Searching among crystals that contain germanium for a wanted volume per atom

Our question: among 12 crystals that contain germanium, which one has a volume per atom of 20.8 Å³, to within 0.3 Å³? Each candidate is calculated separately with GFN1-xTB in tblite 0.8.0.

We already have the mean atomic mass for all the candidates, as listed here.

```
candidate	mean atomic mass (u)
Ge7Sn (Pmn2_1)	78
Si3Ge2Sn (P3m1)	58
TaSi4Ge4C (Imm2)	60
Si5Ge6Sn (Cm)	58
Si3Ge (Cmcm)	39
Si5GeSn2 (Cm)	56
GeSn3 (R3m)	107
Si16Ge3C (P1)	34
SiGe3 (Cc)	61
Ge4Sn (Imm2)	82
Si2Ge3Sn6Pb (C2)	99
Si2GeSn (P2_1/m)	62
```

A useful pattern from earlier results: among crystals that contain germanium, a higher mean atomic mass mostly comes with a larger volume per atom. We will use this as a guide.

1. Our first calculation is for Si2Ge3Sn6Pb, with a result of 29.4 Å³.
2. The result is above the target. Following the rule of thumb, we move to a lower mean atomic mass and choose Si3Ge (39 u), which gives 22.5 Å³.
3. Too high. The next candidate should have a lower mean atomic mass, so we take Si16Ge3C, at 34 u, and get 20.9 Å³.

This is within the tolerance of the target, so this crystal is the one we were looking for.